# Locating the strain along [001] under uniaxial stress that yields a desired transverse strain for ZrO2 (P4_2/nmc)

This section locates the strain along [001] under uniaxial stress at which the calculated transverse strain of ZrO2 (P4_2/nmc) equals -0.26 %, within 0.03 %. All runs use PBEsol in Quantum ESPRESSO 7.5. Runs can be carried out only at -2.4, -1.2, +1.2 and +2.4 %, with no intermediate settings.

Starting from -2.4 %, the calculation gives 0.28 %.
-1.2 % is chosen next because the value is too high and a crystal that is stretched in one direction usually shrinks across it. This run gives 0.14 %.
Linear estimation from the two latest runs gives about +2.2 %. The nearest available setting is +2.4 %, which returns -0.25 %.
The search is complete after three runs, since this value matches the target within the tolerance.